In this example we search 11 point defects in crystals that contain silicon for a maximum gap near the Fermi level of 3.9 eV, allowing 0.1 eV, and we calculate the maximum gap near the Fermi level of one candidate at a time with PBEsol in Quantum ESPRESSO. The following table summarises the distance to the site's neighbours for all candidates, as obtained in earlier calculations.

```
candidate,crystal structure,defect,mean distance to neighbours (Å)
Si3GeO8,Cmmm,"Al-doped, cell of 24 atoms",1.872
Si5Ge,C2/m,"Sb-doped, cell of 36 atoms",2.582
Si2Ge3SnN8,Imm2,"Al-doped, cell of 28 atoms",2.003
TiSi5C6,P3m1,16.7% N,1.923
Mg2SiSnN4,I-4,25% S,2.295
Hf2SiSnO8,I-4m2,"In-doped, cell of 48 atoms",1.993
Si2Ge,P3m1,"Al-doped, cell of 24 atoms",2.429
RuSi,P2_13,"Ge-doped, cell of 32 atoms",2.726
SiGeO4,Cm,25% B,1.463
Si2GeN4,P2_1/m,"Se-doped, cell of 28 atoms",2.407
TiSiN2O,Cc,25% Cl,2.302
```

Among point defects in crystals that contain silicon, a larger distance to the site's neighbours has mostly gone together with a smaller maximum gap near the Fermi level in earlier results. We use this trend to decide which candidate to try next. The first candidate is Se-doped Si2GeN4, and the calculation gives a maximum gap near the Fermi level of 1.4 eV. As the last result is too low, we pick Al-doped Si3GeO8, whose distance to the site's neighbours of 1.872 Å is smaller, and find 3.9 eV. The result lies close enough to the target of 3.9 eV, and this crystal is therefore the one sought.